The aim is to find the biaxial strain in the (001) plane at which YSc6InN8 (C2/m) has a volume per atom of 12.0 Å³ within 0.1 Å³, using PET-OMAD-S calculations in UPET 0.3.1. Runs are available only at -1.5, 0, +1.5 and +3 %.

At 0 %, the starting point, the result is 11.7 Å³. The last result is too low. Given that stretching a crystal usually gives it more volume, the search continues with +3 %. The result there is 12.3 Å³. A straight line through the last two runs reaches the target at about +1.5 %. The nearest available setting, +1.5 %, gives 12.0 Å³. This is within the tolerance, and the search ends.

The complete set of runs, in the order they were made, appears in the table below.

| strain (%) | volume per atom (Å³) |
|---|---|
| 0 | 11.7 |
| 3 | 12.3 |
| 1.5 | 12.0 |